# Finding the biaxial strain in the (001) plane that gives Zn2CdHgTe4 (Cm) the right band gap

Calculations with HSE06@PBE in GPAW are used to track down the biaxial strain in the (001) plane at which the band gap of Zn2CdHgTe4 (Cm) comes to 1.128 eV, allowing a margin of 0.003 eV. The structures themselves were not optimized in this step but had already been relaxed with r2SCAN. Because runs can only be performed at -1, -0.5, 0, +0.5 and +1 %, the question comes down to choosing among these settings.

The search begins at 0 %, where the result is 1.101 eV. This result is below the target, and one run alone cannot show which way the setting should move, so the next run is made at +0.5 %, giving 1.054 eV.

Fitting a straight line to the last two points puts the target near -0.29 %. At -0.5 %, the nearest setting available, the result is 1.127 eV. The result sits close enough to the target to count as a hit, and the search finishes after three runs.